**Screening crystals that contain ruthenium by mean nearest-neighbour distance**

One candidate at a time, calculations with PBEsol in GPAW 26.7.0 determine the mean nearest-neighbour distance until one of 10 crystals that contain ruthenium gives 2.360 Å within 0.010 Å.

Each candidate comes with a known mean atomic mass, given below.

```
candidate   structure  mean atomic mass (u)
NbAlCoRu         P4mm                    70
CoNi2RuGe4         Pm                    71
Al2RhRu        P4/mmm                    64
Al2Ru          I4/mmm                    52
FeRuBi2O6          R3                    67
NiRu2            Immm                    87
NiRu2           P-62m                    87
Cu3AgRu4         R-3m                    88
LiRu2W        Heusler                    98
Co2RuSi6        P-3m1                    43
```

The search relies on a trend from earlier results for crystals that contain ruthenium: where the mean atomic mass is higher, the mean nearest-neighbour distance is mostly larger as well.

LiRu2W comes first and gives 2.589 Å. The result exceeds the target. The search moves to a lower mean atomic mass and takes CoNi2RuGe4 (71 u), which gives 2.358 Å. This crystal is the one the search looks for, so the search stops here.